### MnZnS2 (Cm): the biaxial strain in the (001) plane required for a specified band gap

The question addressed here was at which biaxial strain in the (001) plane the band gap of MnZnS2 (Cm) would equal 1.228 eV to within 0.005 eV. It was answered with PBE calculations in the unnamed plane-wave code. The grid of settings comprised -0.5, 0, +0.5 and +1 % only.

A first calculation was made at 0 % and gave 1.257 eV. A second run was needed to determine the direction, because the value was too high. At -0.5 % it gave 1.226 eV. With this result inside the tolerance, the search ended.